## Finding the biaxial strain in the (100) plane that gives V2O5 (Pmmn) the wanted volume per atom

The aim here is to find the biaxial strain in the (100) plane at which V2O5 (Pmmn) has a volume per atom of 13.870 Å³, within 0.040 Å³. The calculations use PBE in SIESTA. The available runs cover -1.5, 0, +1.5 and +3 %, and nothing in between or beyond.

A first calculation at 0 % comes out at 13.309 Å³. So far the result is too low. We know that stretching a crystal usually gives it more volume, so the search moves to +1.5 %. That run gives 13.582 Å³. A straight line through the last two runs reaches the target at about +3.1 %. The nearest available setting is +3 %, which gives 13.847 Å³. That is within the tolerance, so the search stops here.